Search for a prescribed minimum direct gap among crystals that contain magnesium

This search identifies, among 10 crystals that contain magnesium, a crystal whose minimum direct gap equals 2.51 eV within 0.09 eV, calculating one candidate at a time (PBEsol, VASP). Previously calculated formation energies of the candidates are given below.

| candidate | structure | formation energy (eV/atom) |
|---|---|---|
| Mg4Cd3O7 | Imm2 | -1.9642 |
| Mg4ZrTiO8 | C2/m | -3.0122 |
| MgZn3O4 | Cm | -1.7982 |
| MgAgF3 | cubic perovskite | -2.4632 |
| Mg5HgTe4Se2 | P3m1 | -0.7805 |
| MgZn3Se2S2 | Amm2 | -0.8617 |
| Mg4HfSi2SnN8 | P1 | -1.1162 |
| MgSn4O5 | P6_3mc | -1.3076 |
| Ca3MgO4 | P4/mmm | -2.9274 |
| Mg3As2 | Pn-3m | -0.4411 |

For crystals that contain magnesium, earlier results link a higher formation energy mostly to a smaller minimum direct gap. This guides the selection.

The first candidate, Mg4ZrTiO8, gives 3.01 eV. The result exceeds the target. Next is MgAgF3, with a higher formation energy of -2.4632 eV/atom, which yields 2.55 eV. This crystal meets the target of 2.51 eV, ending the search after two runs.